The task is to find the thickness of a film with (001) faces at which MgGeO3 (C2/m) has a surface energy of 1.205 J/m², to within 0.002 J/m², using calculations with PBE in the unnamed code. Keep in mind that runs are available only at 5.7, 11.5, 17.2 and 22.9 Å, so the answer has to be one of these values.

A first run at 5.7 Å gives a value of 0.947 J/m². Run one took an extreme setting and fell short. Settings on one side are all that is left. Trying 11.5 Å gives 1.206 J/m². This result is within the tolerance, which completes the search.